At which biaxial strain in the (0001) plane does the density of ZnGeN2 (P3m1) reach 5.801 g/cm³, within 0.010 g/cm³? PBEsol calculations in GPAW 26.7.0 answer this. The set of possible settings consists of 0, +0.75, +1.5 and +2.25 % and nothing in between.

We start at 0 % and obtain 5.968 g/cm³. We know that stretching a crystal usually lowers its density. With the current value too high, this points to +0.75 %, which yields 5.901 g/cm³.

The last step went the right way but not far enough, so we go on to +2.25 %. It gives 5.772 g/cm³. The target lies between the results at +0.75 % and +2.25 %, so we run at +1.5 %, between them. It gives 5.836 g/cm³. We find no setting that satisfies the tolerance. The target 5.801 g/cm³ falls between the results of the adjacent settings +1.5 % and +2.25 %. The nearer one is +2.25 %, at 5.772 g/cm³, and a straight line through both results crosses the target at about +1.91 %.